This search went through 12 crystals that contain indium to find one with a formation energy of -1.54 eV/atom, within 0.07 eV/atom, with the formation energy obtained for each candidate in turn from PBEsol calculations in Quantum ESPRESSO 7.5.

Earlier calculations had given the mean nearest-neighbour distance for every candidate. The values were as follows.

```
candidate            mean nearest-neighbour distance (Å)
Ga3In3AsP5 (Cm)                                   2.4082
HfIn2Cu2SnO8 (Imm2)                               2.0437
AlGaIn2Se6 (R3)                                   2.5552
AlInCdO4 (R3m)                                    1.9950
GaIn2As3 (P3m1)                                   2.5420
InAgSe2 (P4/nmm)                                  2.7293
NbInPb2O6 (Amm2)                                  2.0338
AlIn2PN2 (I-4m2)                                  2.1294
Cs2InCoF6 (Fm-3m)                                 2.2731
NbIn3N4 (Pm-3m)                                   2.3016
AlIn2SbAs2 (P3m1)                                 2.5781
GaInSb2 (Pmn2_1)                                  2.6858
```

Among crystals that contain indium, earlier results indicated that the formation energy was mostly higher where the mean nearest-neighbour distance was larger. The search was guided by this.

The search began with InAgSe2. Its formation energy was calculated as -0.28 eV/atom. That was too high, so a crystal with a smaller mean nearest-neighbour distance came next: NbIn3N4, whose mean nearest-neighbour distance was 2.3016 Å. It gave 0.03 eV/atom. Against expectation from the rule of thumb, the value for NbIn3N4 moved away from the target, so other factors besides mean nearest-neighbour distance played a part. The search was continued. Because the last result was too high, NbInPb2O6, with a smaller mean nearest-neighbour distance of 2.0338 Å, was calculated next and gave -1.82 eV/atom. The last two results, joined by a straight line, suggested a mean nearest-neighbour distance of about 2.0743 Å. The next run was therefore for HfIn2Cu2SnO8, at 2.0437 Å, and gave -1.58 eV/atom. That result matched -1.54 eV/atom within the tolerance, so the search stopped after four runs.